To settle which strain along [100] under uniaxial stress yields a volume per atom of 13.04 Å³ for TaVO5 (P2_1/m), within 0.01 Å³, a series of PET-OMat-S calculations was run in UPET 0.3.1. Because runs can only be performed at -3, -2, -1 and 0 %, the question comes down to choosing among these settings.

The first run, at 0 %, gives 13.33 Å³. It is known that stretching a crystal usually gives it more volume. Since the value found so far is too high, the search shifts accordingly to -1 %, where the result is 13.24 Å³.

Fitting a straight line to the last two points puts the target near -3.2 %. At -3 %, the nearest setting available, the result is 13.04 Å³. That is within the tolerance, so the search ends there, after three runs.